## Search over biaxial strain in the (0001) plane for a wanted minimum direct gap of MgI2 (CdI2 type)

Calculations with r2SCAN+D3(BJ) in the unnamed code were used to find the biaxial strain in the (0001) plane at which MgI2 (CdI2 type) has a minimum direct gap of 4.42 eV, within 0.02 eV. No runs can be made at settings other than -1.6, -0.8, 0, +0.8 and +1.6 %.

At 0 %, the first run gave 4.54 eV. Too high a value was obtained, and one run does not show which way to go. A second run at -1.6 % gave 4.67 eV. By a linear estimate through the last two runs, about +1.48 % would be needed. At +1.6 %, the nearest setting available, 4.29 eV was obtained. A straight line through the last two results gives about +0.51 % for the target. The nearest available setting is +0.8 %, which gave 4.41 eV. With this result the target of 4.42 eV is reached within the tolerance, and the search was ended after four runs.